Which of 13 crystals of space group P-3m1 has a mean nearest-neighbour distance of 2.1198 Å, within 0.0200 Å? We calculate the mean nearest-neighbour distance for one candidate at a time. Each run uses LDA in VASP 6.6.1.

We already have the mean atomic mass of each candidate. The table shows these values.

```
candidate,mean atomic mass (u)
Cs2ZrF6,52.3
Co5CuSn6,89.2
Zr2NbN3,52.9
Cs2SnF6,55.4
AlInCu2O4,41.6
Cs2HfF6,62.0
Cs2TiF6,47.5
BaCa2Bi2,127.1
SiSnSe4,77.1
HfSeS,96.5
WMoS4,68.0
Hf2TiCN2,74.1
Ba3SrTa2O9,67.0
```

For crystals of space group P-3m1, earlier results link two properties. A higher mean atomic mass mostly comes with a larger mean nearest-neighbour distance. We pick candidates with this in mind.

We begin with BaCa2Bi2, which gives 3.2281 Å. Too high. We move to a lower mean atomic mass and choose Cs2TiF6 (47.5 u). The result is 2.1168 Å. This is the crystal we were looking for. The search stops here.